The volume per atom of Al3GaO6 (R-3) is calculated at several values of biaxial strain in the (0001) plane with PBE in ABINIT 10.8.3, until it reaches 9.842 Å³ to within 0.030 Å³. Results can only be obtained for -1, 0, +1 and +2 %.

A first run at -1 % yields 9.444 Å³.

At this stage the result is too low. It is known that stretching a crystal usually gives it more volume, so the search moved to 0 %, which gave 9.582 Å³.

A linear estimate from the last two runs puts the target at roughly +1.9 %. The closest setting available is +2 %, and it gives 9.898 Å³.

With the target between the values found at 0 % and +2 %, the next run is made at +1 %, giving 9.745 Å³.

The search ends without a match. Settings +1 % and +2 % are neighbours whose results bracket 9.842 Å³, yet both fall outside the tolerance. Of the two, +2 % comes closest at 9.898 Å³. Linear interpolation puts the target at roughly +1.6 %.

Below is the full set of runs, listed in the order performed.

| strain (%) | volume per atom (Å³) |
|---|---|
| -1 | 9.444 |
| 0 | 9.582 |
| 2 | 9.898 |
| 1 | 9.745 |